Calculations with PBE+D3(BJ) in VASP were used to find the share of S replaced by N at which TaWTeS3 (P3m1) attains a lattice parameter a of 3.276 Å, within 0.002 Å. No settings other than 0, 3.7, 8.33 and 16.67 % can be used in the calculations.

Initially, a value of 3.296 Å was obtained at 8.33 %. The result exceeds the target. Since one run cannot indicate the direction, a further run was made at 0 %, which yielded 3.313 Å. According to a straight line through the two latest results, the target lies at about 18.1 %. At 16.67 %, the nearest possible setting, 3.275 Å was obtained. As this falls within the tolerance, no further settings were examined.

All runs are summarized below in chronological order.

```
share replaced (%)  a (Å)
8.33                3.296
0                   3.313
16.67               3.275
```